The strain along [100] under uniaxial stress is sought at which TaV2W3 (Cmmm) has a transverse strain of −0.48 % (tolerance 0.05 %). Runs are done with LDA in VASP 6.6.1. Runs can only be made at the following settings: -1.5, -0.75, +0.75 and +1.5 %.

A first run at −1.5 % gives a value of 0.52 %. The result so far is too high, and a crystal that is stretched in one direction usually shrinks across it. On that basis the search continues with +0.75 %, which returns −0.26 %. A straight line through the last two runs reaches the target at about +1.38 %. The nearest available setting, +1.5 %, gives −0.50 %. That meets the target of −0.48 % within the set tolerance, so no further runs are needed.